## Screening crystals of space group Pm for a target shear modulus

This search looked for a crystal among 10 crystals of space group Pm whose shear modulus was 15.82 GPa to within 1.00 GPa. Each candidate was calculated separately with rev-vdW-DF2 in VASP.

Earlier calculations had already given formation energy for every candidate. These values are listed below.

| candidate | formation energy (eV/atom) |
|---|---|
| Ge4TeSe3 | −0.19 |
| ZrPtSe2S2 | −0.91 |
| ZrSnSe2S2 | −0.92 |
| Au2C2SN2O | 0.10 |
| Li2C2SN2O | −0.75 |
| Cu2C2SN2O | −0.07 |
| Mg2CdSnO4 | −1.94 |
| Ag2C2SN2O | 0.00 |
| HfPtSe2S2 | −0.92 |
| WMoTeS3 | −0.76 |

Among crystals of space group Pm, a higher formation energy had mostly gone with a lower shear modulus in earlier results, and the choice was guided by this.

The first calculation, for Ag2C2SN2O, gave 4.21 GPa. The result was below the target, so the next candidate had a lower formation energy. This was Li2C2SN2O (−0.75 eV/atom), which gave 10.51 GPa. The value was too low. The search moved to a lower formation energy with ZrSnSe2S2 (−0.92 eV/atom), which gave 16.23 GPa. This crystal was accepted as the one sought, which ended the search.